The task was to set the share of Zn replaced by Y so that ZnO (rock salt) had a distance to the site's neighbours of 2.2522 Å, within 0.0050 Å. Calculations with PET-OMat-S in UPET answered it. The available settings were 0, 3.7, 6.25 and 12.5 %. No others could be used.

The first run was at 6.25 %. It gave 2.2618 Å.
The value lay above the target. One run could not tell us which way to move. At 12.5 %, we got 2.2736 Å.
A linear estimate put the target at about 1.2 %. The next run used 0 %, the nearest setting. Result: 2.1703 Å.
One result at 0 % was on one side and one at 6.25 % on the other. We ran at 3.7 %, between them, and got 2.2502 Å.
The target was 2.2522 Å, and this result fell within the tolerance. The search ended.
An interpolation between the runs placed exactly 2.2522 Å at about 4.14 %.